**Effect of biaxial strain in the (100) plane on the volume per atom of BaCaVO4 (I4mm)**

The question is which biaxial strain in the (100) plane brings the volume per atom of BaCaVO4 (I4mm) to 13.164 Å³, within 0.050 Å³. It is answered with PBEsol in VASP. The data set covers -3, -1.5, 0, +1.5 and +3 % and no other settings.

First run: at +1.5 %, 13.451 Å³. The value so far is too high. Since stretching a crystal usually gives it more volume, the next run uses 0 %. It gives 13.172 Å³. The target is met within the tolerance. The search ends after two runs.